We have 10 crystals of space group P-3m1. We want one with a mean nearest-neighbour distance of 2.35 Å, give or take 0.03 Å. Each candidate is calculated separately with PET-OMat-S in UPET.

The table below lists the mean atomic mass of every candidate. These values are already known.

| candidate | mean atomic mass (u) |
|---|---|
| CrMo3N4 | 49.48 |
| Mg3Te2S | 60.03 |
| ZrHfN2 | 74.43 |
| BaCaRe2H18 | 25.82 |
| TiTa2 | 136.59 |
| Zr2TaC3 | 66.57 |
| Sc2AlN3 | 26.49 |
| CdNiSn2 | 102.13 |
| Mn3ZnTe4 | 92.57 |
| Ta2VC3 | 74.81 |

Here is a useful pattern from earlier results. Among crystals of space group P-3m1, the mean nearest-neighbour distance is mostly larger when the mean atomic mass is higher. This guides the search.

Our first choice is BaCaRe2H18. For it we obtain 1.78 Å.

The target is higher than this. We move to a crystal with a higher mean atomic mass. That is Ta2VC3, at 74.81 u. The result is 2.18 Å.

A straight line through the last two results puts the target at a mean atomic mass of about 95.63 u. Of the remaining candidates, Mn3ZnTe4 comes nearest (92.57 u), and it gives 2.85 Å.

After three runs, the search has not found the crystal it was looking for. The search rule and the results so far both point to a mean atomic mass between 74.81 u and 92.57 u. We checked the remaining candidates against this range. None of them falls inside it. For comparison, the closest result was 2.18 Å, for Ta2VC3.